I want the strain along [001] under uniaxial stress that brings the uniaxial stress of WBi2O6 (Aea2) to -1.29 GPa, within 0.20 GPa, and I find it through PBEsol calculations in Quantum ESPRESSO 7.5. The available settings are -1.6, -0.8, +0.8 and +1.6 %. I cannot run the calculation at any other value.

The first run, at +1.6 %, gives 2.17 GPa.

At this point the result was too high. It is known that more stretching needs more tensile stress, so the next run used -0.8 % and gave -1.19 GPa. That is within the tolerance, so the search stops here.